# The Young's modulus of crystals that contain oxygen and the closest match to a target

Among 13 crystals that contain oxygen, which one reaches a Young's modulus of 266 GPa within 9 GPa? PBEsol calculations in SIESTA 5.4.2 test one candidate at a time.

The formation energy of each candidate is known from earlier calculations and is listed below.

| candidate | structure | formation energy (eV/atom) |
|---|---|---|
| Na2SnO3 | Cmcm | -1.65 |
| Re3MoO12 | Im-3m | -1.84 |
| ZnCoSeO | P3m1 | -0.37 |
| Na3IO | Pm-3m | -1.41 |
| SrGe2PbO6 | Fm-3m | -1.89 |
| SrZrO3 | P4/mbm | -3.51 |
| Mg3CuO4 | Pm-3m | -2.29 |
| Ba2ZrPbO6 | Fm-3m | -2.68 |
| NiO | rock salt | -0.59 |
| CsRbSb2O6 | Fm-3m | -1.43 |
| MgZnO2 | R-3m | -2.21 |
| MgZnO2 | Pmn2_1 | -2.14 |
| Li2TaSbO6 | R3 | -2.21 |

For crystals that contain oxygen, earlier results link a higher formation energy to a lower Young's modulus in most cases. The choice of the next candidate follows this trend.

Starting with ZnCoSeO, the result is 43 GPa. Too low, so the search moves to a lower formation energy. The choice is Mg3CuO4, with -2.29 eV/atom, which gives 268 GPa. This is the crystal that was looked for, and the search stops here.